Search for YC2 (I4/mmm): at what pressure is the Drude plasma energy equal to 7.22 eV, within 0.02 eV? Each run is an r2SCAN calculation in the unnamed plane-wave code. Runs are available only at 0, 3, 6 and 12 GPa.

At 3 GPa, the first run gives 7.12 eV.
The result is too low. One point does not give a direction. So the next run is at 6 GPa, giving 7.22 eV.
This is within the tolerance. The search ends.